### Searching point defects in crystals that contain molybdenum for a target change in volume per atom

Which of 14 point defects in crystals that contain molybdenum has a change in volume per atom of 0.88 %, within 0.20 %? The change in volume per atom is calculated with r2SCAN+D3(BJ) in VASP 6.6.1, one candidate at a time. From earlier calculations, the candidates have the following distances to the site's neighbours.

```
candidate	crystal structure	defect	mean distance to neighbours (Å)
WMoSeS3	P3m1	Re-doped, cell of 24 atoms	2.3881
WMo3S8	Imm2	Cr-doped, cell of 24 atoms	2.3275
Mo2SeS3	P2_1/m	Cl-doped, cell of 24 atoms	2.5299
Mo2TeSeS2	P3m1	Br-doped, cell of 24 atoms	2.6598
TiMoS4	P-6m2	Sc-doped, cell of 24 atoms	2.4962
MoSnS4	P-6m2	Ta-doped, cell of 24 atoms	2.4378
MoSeS	P-3m1	Sb-doped, cell of 36 atoms	2.7486
NbW2MoSe8	P-6m2	25% Bi	2.8939
W2Mo2TeS7	P3m1	N-doped, cell of 36 atoms	2.0096
Mo2TeSe3	P3m1	In-doped, cell of 24 atoms	2.8018
NbMoSe2S2	P3m1	I-doped, cell of 24 atoms	2.8225
TiMoSe2S2	P3m1	P-doped, cell of 24 atoms	2.4158
Mo4Te2Se3S3	P3m1	8.33% Sb	2.6382
NbMoSe3S	P3m1	P-doped, cell of 24 atoms	2.4309
```

Among point defects in crystals that contain molybdenum, a larger distance to the site's neighbours has mostly gone with a larger change in volume per atom in earlier results, and the choice follows this.

1. The first run, for N-doped W2Mo2TeS7, gives −1.07 %.
2. Too low. Next is Cr-doped WMo3S8, whose distance to the site's neighbours is larger (2.3275 Å). Result: −1.11 %.
3. The rule of thumb fails for Cr-doped WMo3S8: its result is further from the target. Distance to the site's neighbours does not settle it, so the search continues. Since the result is too low, we look for a larger distance to the site's neighbours. Br-doped Mo2TeSeS2 has 2.6598 Å. Its result is 0.74 %.

So this crystal is the one sought.